Finding the strain along [001] under uniaxial stress that gives NiPdGe2 (Pmn2_1) a chosen volume per atom

We want to find the strain along [001] under uniaxial stress at which NiPdGe2 (Pmn2_1) has a volume per atom of 14.792 Å³, give or take 0.010 Å³. To do so, we run calculations with PET-MAD-S 1.6 in UPET 0.3.1. Only the following settings can be computed: -1, 0, +1 and +2 %.

Starting at 0 %, the calculation returns 14.817 Å³. It is known that stretching a crystal usually gives it more volume. Because the result obtained so far is too high, the next run uses −1 %, and it yields 14.769 Å³. Two adjacent settings, −1 % and 0 %, produce results on opposite sides of 14.792 Å³, but both are too far from it to count. The search therefore finds no suitable setting. The closest result belongs to −1 %, at 14.769 Å³, and linear interpolation between the two puts the target near −0.5 %.